Which of the crystals that contain barium has the required elastic constant C11?

We are given 14 crystals that contain barium and wish to find one whose elastic constant C11 lies within 10 GPa of 305 GPa. The elastic constant C11 is computed for a single candidate at a time, with SevenNet-0 in SevenNet.

Earlier calculations have provided the formation energy for every candidate. These are collected in the following table.

```
candidate,structure,formation energy (eV/atom)
BaSrNb2O6,P4/mmm,-2.7979
BaTaO3,cubic perovskite,-2.9136
BaFe2AsP,I4mm,-0.7482
Ba2TiPbO6,P4mm,-2.4299
BaSrRu2O6,P4/mmm,-1.7634
BaPbS2,R-3m,-1.3359
Ba4ZnCdSn2,R-3m,-0.5232
BaZrNi2Sb2,R3m,-0.7125
BaSrIrO4,I4mm,-1.9282
BaInH3,cubic perovskite,-0.1357
Ba4BiSb,I4mm,-0.9241
BaSrPb2O6,P4/mmm,-1.6860
BaReF6,R-3m,-2.7275
BaInF3,cubic perovskite,-2.4449
```

Among crystals that contain barium, a higher formation energy has mostly gone with a lower elastic constant C11 in earlier results, and this guides which candidate to try.

1. We begin with Ba2TiPbO6, and its elastic constant C11 is found to be 212 GPa.
2. To bring the value up, we move to BaTaO3, whose formation energy of −2.9136 eV/atom is lower. Its result is 313 GPa.

This is the crystal we were looking for, so the search ends here.